Using VASP with PBEsol, we look for the biaxial strain in the (001) plane at which the density of Ta2Si3C5 (I-4m2) comes to 7.000 g/cm³, to within 0.010 g/cm³. Sampling is restricted to -0.8, 0, +0.8 and +1.6 %, with nothing in between.

At 0 %, the first run gives 7.089 g/cm³. So far the result is too high. Because stretching a crystal usually lowers its density, the search turns to +0.8 %. The run there gives 7.032 g/cm³.

Following a straight line through the last two runs leads to about +1.25 %. At +1.6 %, nearest to that, the result is 6.979 g/cm³. Between +0.8 % and +1.6 % lies the target, 7.000 g/cm³, but neither of these neighbouring settings comes within the tolerance. +1.6 % gives the closest result, 6.979 g/cm³. Interpolating linearly between the two results gives an estimate of about +1.28 %.